Here's the question. At what biaxial strain in the (001) plane does the mean nearest-neighbour distance of TiPdPt2Si4 (Pm) reach 2.4417 Å, within 0.0006 Å? We answer it with r2SCAN calculations in VASP 6.6.1. Runs are possible at -4.5, -3, -1.5 and 0 %. That's the full list.

At 0 %, the result is 2.4538 Å. That's our starting point.
Right now we are too high. Here is the physics: stretching a crystal usually moves its atoms apart. That points to −1.5 %. The result is 2.4496 Å.
A linear estimate from the last two runs says about −4.3 %. Closest available is −4.5 %. It gives 2.4413 Å.
That is within the tolerance. We stop here.